Screening crystals of three elements by formation energy

Among 11 crystals of three elements, you look for a formation energy of -0.359 eV/atom, with a tolerance of 0.070 eV/atom. The calculations run one by one in SIESTA 5.4.2 with PBE. The table below lists the mean atomic mass of every candidate, which is already known.

```
candidate         mean atomic mass (u)
Ta2CoRu (P4/mmm)                 130.5
Mg4Bi2O9 (P-3c1)                  43.9
BeCd2O3 (Imm2)                    47.0
AgPtIr3 (R3m)                    175.9
NaLiO (P4/nmm)                    15.3
Mg4Hg3O7 (R-3m)                   57.9
NiIrRu2 (I4/mmm)                 113.3
Mg3ZnO4 (R-3m)                    25.3
B5PN4 (R3m)                       14.1
Zr2SiPb (Pmn2_1)                 104.4
AlIn2P3 (P3m1)                    58.3
```

For crystals of three elements, previous calculations show that mean atomic mass and formation energy mostly rise together. A higher mean atomic mass thus points to a higher formation energy, and we choose accordingly.

The search begins with Mg3ZnO4. The calculation yields a formation energy of -2.440 eV/atom. The result lies below the target. You move to a higher mean atomic mass and pick AgPtIr3 (175.9 u), which yields 0.182 eV/atom. A straight line through the two latest results reaches the target at a mean atomic mass of about 144.8 u. The best match left is Ta2CoRu (130.5 u), and it yields -0.208 eV/atom. A straight line through the last two results puts the target at a mean atomic mass of about 112.9 u. Of the candidates left, NiIrRu2 comes nearest with 113.3 u, and it gives 0.084 eV/atom. NiIrRu2 goes against the rule of thumb and takes the value further from the target. Clearly the mean atomic mass alone does not decide, and you carry on. Since the value exceeds the target, Zr2SiPb comes next, with a lower mean atomic mass of 104.4 u. It gives -0.387 eV/atom. That matches the target of -0.359 eV/atom, and the search ends after five runs.